**Finding a crystal with a set effective hole mass among crystals that contain gallium**

Which of 10 crystals that contain gallium has an effective hole mass of 0.366 mₑ, within 0.009 mₑ? Candidates are calculated one at a time, using PBEsol+D3(BJ) in SIESTA. All crystal structures come from an earlier relaxation with PBEsol. The minimum direct gap of every candidate is known from earlier calculations. It is listed below.

```
candidate          minimum direct gap (eV)
Al2GaSb3 (Cc)                         1.01
GaB2Sb3 (Cc)                          0.93
Al2GaAsP2 (I-4m2)                     1.64
Ga2BP3 (Imm2)                         1.07
AlGa7P8 (P-4m2)                       1.45
Al2GaSbP2 (I-4m2)                     1.00
Al2GaInO6 (Cm)                        2.17
NaGaTe2 (I-42d)                       1.49
GaCuTe2 (I-42d)                       0.47
GaAlAs2 (P-4m2)                       1.10
```

For crystals that contain gallium, minimum direct gap and effective hole mass tend to rise together. Earlier results show a larger minimum direct gap mostly paired with a larger effective hole mass. This steers the choice.

AlGa7P8 is calculated first. It gives 0.225 mₑ.

The result is too low. Next is NaGaTe2, with a larger minimum direct gap (1.49 eV). It gives 0.365 mₑ.

This is the crystal that was looked for. The search took two runs.